At which biaxial strain in the (100) plane does the strain normal to the plane of MgZnH4O4 (P2/m) reach -0.46 %, within 0.10 %? We answer this with MACE-MPA-0+D3(BJ) calculations in MACE. Our calculations admit no settings other than -2.4, -1.2, +1.2 and +2.4 %.

At -2.4 %, the starting point, the calculation yields 1.10 %. So far the value is too high. Given that a crystal that is stretched in a plane usually gets thinner across it, the search turns to -1.2 %, where the calculation yields 0.56 %. A linear estimate from the last two runs places the target near +1.1 %. We run at +1.2 %, the closest available setting, and obtain -0.50 %. Here the result reaches the target of -0.46 % within the tolerance, and the search ends.